With LDA in the unnamed plane-wave code, the formation energy of 13 crystals that contain nickel is calculated in turn to find one within 0.020 eV/atom of −0.204 eV/atom.

The mean nearest-neighbour distance of the candidates, taken from earlier calculations, is listed below.

| candidate | structure | mean nearest-neighbour distance (Å) |
|---|---|---|
| NiPt2IrSi2 | R-3m | 2.39 |
| Ni2Cu3Au3 | P2/m | 2.54 |
| Ti2NiCu | P2_1/m | 2.47 |
| NiRuGe2 | Pmc2_1 | 2.36 |
| NiIr | R-3m | 2.54 |
| Ti2TaNi6Pt3 | Pmm2 | 2.55 |
| In3Ni | Immm | 2.65 |
| Fe3Ni3Se8 | C2/m | 2.33 |
| MnAlNiAu | Pmmm | 2.61 |
| TiCoNiSi6 | I4mm | 2.32 |
| CoNi3Si8 | I4/mmm | 2.29 |
| MnCoNi3Pt3 | P-4m2 | 2.54 |
| La2GaNi8Cu | P-6m2 | 2.47 |

For crystals that contain nickel, earlier results link a larger mean nearest-neighbour distance to a higher formation energy in most cases, which guides the choice of candidate.

Calculated first, La2GaNi8Cu gives −0.343 eV/atom.

That is too low, so a crystal with a larger mean nearest-neighbour distance comes next: Ti2TaNi6Pt3, with 2.55 Å. It gives −0.565 eV/atom.

Moving to Ti2TaNi6Pt3 took the result away from the target, so the mean nearest-neighbour distance is only a rough guide. The search goes on. Being too low, this pointed to a crystal with a larger mean nearest-neighbour distance. The choice was In3Ni, with 2.65 Å, and it gave −0.069 eV/atom.

A straight line through the last two results puts the target at a mean nearest-neighbour distance of about 2.62 Å. Of the crystals left, MnAlNiAu comes nearest (2.61 Å), and it gives −0.191 eV/atom.

That meets the target of −0.204 eV/atom, and the search stops after four runs.